### Finding the biaxial strain in the (0001) plane that gives Co3RuSi4 (R3) a chosen strain normal to the plane

Which biaxial strain in the (0001) plane gives Co3RuSi4 (R3) a strain normal to the plane of -0.5 %, within 0.1 %? Runs with PBE in VASP settle it. The available settings are -1.5, -0.75, +0.75 and +1.5 %, and no others can be run.

Starting at +1.5 % gives -1.2 %. +0.75 % comes next, because a crystal that is stretched in a plane usually gets thinner across it and the value so far is too low. It gives -0.6 %. This is within the tolerance of the target, so the search ends.